Which pressure brings ZnTe (P6_3mc) to the wanted maximum zone-centre phonon frequency without LO shift

I searched for the pressure at which the maximum zone-centre phonon frequency without LO shift of ZnTe (P6_3mc) is 220.0 cm⁻¹, give or take 0.9 cm⁻¹, using PBEsol in the unnamed plane-wave code. Only 0, 1, 2 and 4 GPa are available as settings for these runs.

At 1 GPa, the first result was 206.1 cm⁻¹. It came out too low. To find out which way to go, I ran 2 GPa as well and got 210.7 cm⁻¹. From a linear estimate through the last two runs, the target should be at about 4.0 GPa. At 4 GPa, the nearest available setting, the result was 219.6 cm⁻¹. With that, the target of 220.0 cm⁻¹ is met within the tolerance, and the search is done.

Below is a table of all the runs described above, in the order I made them.

```
pressure (GPa)  max. phonon at Γ, no LO shift (cm⁻¹)
1                                              206.1
2                                              210.7
4                                              219.6
```